To find the strain along [110] under uniaxial stress at which TiN (rock salt) has a maximum zone-centre phonon frequency without LO shift of 509.06 cm⁻¹ (within 3.00 cm⁻¹), I ran SevenNet-0 calculations in SevenNet. Runs are restricted to the following settings: -3.6, -2.4, -1.2 and 0 %.

Starting at 0 %, the result is 491.45 cm⁻¹. The first result, taken at the outermost setting, was under the target. The search can only move one way from there, so -2.4 % followed, giving 526.71 cm⁻¹.

A linear estimate from the last two points puts the target near -1.2 %. The closest setting that can be run is -1.2 %, and it gives 508.86 cm⁻¹. The value is acceptably close to 509.06 cm⁻¹, so no further runs are needed.